## Finding the biaxial strain in the (11-20) plane at which Hf4C3N (R-3m) reaches a target volume per atom

To find the biaxial strain in the (11-20) plane at which the volume per atom of Hf4C3N (R-3m) is 12.455 Å³, within 0.040 Å³, I ran a series of calculations with PBEsol in VASP. Runs are possible only at -2.4, -1.2, 0, +1.2 and +2.4 %, so that is the set of settings to choose from.

I started at 0 % and got 12.018 Å³. The value so far was too low, and since stretching a crystal usually gives it more volume, the next setting had to lie on the side that corrects this. I chose +2.4 %, which gave 12.461 Å³. Since this lies within the tolerance, the search was complete after two runs. Exactly 12.455 Å³ would lie at about +2.37 %, going by an interpolation between the runs.